Calculations with PBEsol in VASP 6.6.1 are used to find the biaxial strain in the (0001) plane at which the minimum direct gap of GaIn2N3 (P-3m1) equals 0.558 eV to within 0.010 eV. Only the settings -2, -1, 0, +1 and +2 % were available for the runs.

A first run is made at 0 % and gives 0.630 eV. Since the value is too high and one run alone cannot show the direction, a second run follows at −1 %, giving 0.701 eV. From a straight line through the last two points, about +1.0 % should reach the target. Running at the nearest setting, +1 %, gives 0.551 eV. Since this result is close enough to the target of 0.558 eV, the search ends.